Density of LaScTa2O8 (Cm) and the strain along [001] under uniaxial stress required for a given value

The density of LaScTa2O8 (Cm) is to be brought to 6.66 g/cm³, within 0.01 g/cm³, by adjusting the strain along [001] under uniaxial stress. Each run is a SevenNet-0 calculation in SevenNet. The settings open to calculation are restricted to -1.5, -0.75, 0, +0.75 and +1.5 %.

At 0 %, the starting point, the result is 6.72 g/cm³. The value so far is too high. Since stretching a crystal usually lowers its density, the next setting is +1.5 %, which gives 6.66 g/cm³. That result lies within the tolerance, and the search is complete.